Screening of crystals that contain molybdenum by density

The search covers 11 crystals that contain molybdenum and seeks a density of 8.314 g/cm³, within 0.100 g/cm³. The density of each candidate is calculated separately with PET-OMat-S in UPET. The following table gives the known mean atomic mass of every candidate.

```
candidate	structure	mean atomic mass (u)
TaNb2MoAs8	Pm	88.51
AlW3Mo2N6	Cm	71.20
InMo	CsCl type	105.38
NbMoGe4	P4/mmm	79.90
FeMoPbP	Pm	97.49
NiRu2Mo	P-6m2	89.20
TaWMoAs3	R3	114.25
Sr2MoPbO6	Fm-3m	57.44
TiMoPb2O6	Fm-3m	65.42
Al7Pt3WMo	P312	87.83
Ru5Mo	Cm	100.22
```

Among crystals that contain molybdenum, a higher mean atomic mass mostly goes with a higher density, according to earlier results. The search makes use of this.

The calculation for TaWMoAs3, taken first, yields 11.279 g/cm³.

Too high a value calls for a lower mean atomic mass, so Al7Pt3WMo (87.83 u) follows. It gives 9.513 g/cm³.

A linear estimate from the last two results puts the target near a mean atomic mass of 69.89 u. The nearest remaining candidate is AlW3Mo2N6 (71.20 u), which yields 11.817 g/cm³.

The calculation for AlW3Mo2N6 did not bring the result closer to the target, which shows that factors other than the mean atomic mass play a part. The search goes on. Because the result is too high, Sr2MoPbO6 is calculated next. Its mean atomic mass of 57.44 u is lower, and it yields 5.971 g/cm³.

A straight line through the last two results places the target at a mean atomic mass of about 62.95 u. Of the remaining candidates, TiMoPb2O6 comes closest with 65.42 u, and it gives 8.328 g/cm³.

This crystal matches the target 8.314 g/cm³, so the search stops here after five runs.